## The biaxial strain in the (010) plane at which Cd4SiGeO8 (P2/m) reaches a target mean nearest-neighbour distance

Runs with rev-vdW-DF2 in CP2K are used to determine the biaxial strain in the (010) plane at which Cd4SiGeO8 (P2/m) has a mean nearest-neighbour distance of 2.0297 Å, within 0.0010 Å. Calculations are available only at 0, +0.8, +1.6 and +2.4 %.

The first run, at +1.6 %, gives 2.0208 Å. At this stage the result is too low. It is known that stretching a crystal usually moves its atoms apart, so the search moved to +2.4 %, which gave 2.0295 Å. This lies within the tolerance, so the search ends here.